### The search for a given formation energy among crystals of space group F-43m

The question considered here is which of 16 crystals of space group F-43m reaches a formation energy of -0.426 eV/atom to within 0.100 eV/atom. Calculations in MACE with MACE-MPA-0 address it, candidate by candidate.

Earlier calculations provide the mean nearest-neighbour distance for every candidate. These values are collected below.

| candidate | mean nearest-neighbour distance (Å) |
|---|---|
| KLaNbBiO6 | 2.2343 |
| InCd2Pd | 2.9559 |
| Hf5GeN8 | 2.0506 |
| MgSc4CdO8 | 2.1021 |
| LaTiAlGeO6 | 2.0600 |
| CsRbAgAuCl6 | 2.7915 |
| HfNbSnPbO6 | 2.2218 |
| InCo4AuSe8 | 2.4369 |
| KCaNbPbO6 | 2.2035 |
| K2MgPbO4 | 2.4042 |
| Co2AgSn | 2.6985 |
| ZrNi4Sn | 2.5802 |
| NaGaCd2 | 3.0863 |
| GaMo4Se8 | 2.4685 |
| MnCoIrSi | 2.5320 |
| LiPtRhBi | 2.8043 |

The choice of candidates draws on earlier results for crystals of space group F-43m, which indicate that a larger mean nearest-neighbour distance mostly goes together with a higher formation energy.

The first candidate is InCd2Pd, with a formation energy of -0.148 eV/atom.

The result is above the target, which points to a crystal with a smaller mean nearest-neighbour distance. For LiPtRhBi, with a mean nearest-neighbour distance of 2.8043 Å, the value obtained is -0.283 eV/atom.

The straight line defined by the last two results reaches the target at a mean nearest-neighbour distance of approximately 2.6437 Å. The next calculation is therefore made for Co2AgSn, whose mean nearest-neighbour distance of 2.6985 Å is closest, and gives 0.323 eV/atom.

The result for Co2AgSn moved away from the target, contrary to the rule of thumb, which shows that the mean nearest-neighbour distance is not the only factor. To lower the result, a candidate with a smaller mean nearest-neighbour distance is selected, namely GaMo4Se8 (2.4685 Å). It yields -0.603 eV/atom.

A linear estimate from the last two results puts the target near a mean nearest-neighbour distance of 2.5125 Å. The closest remaining candidate is MnCoIrSi (2.5320 Å), which yields -0.433 eV/atom.

With this result, the crystal sought has been found, the target of -0.426 eV/atom having been met after five runs.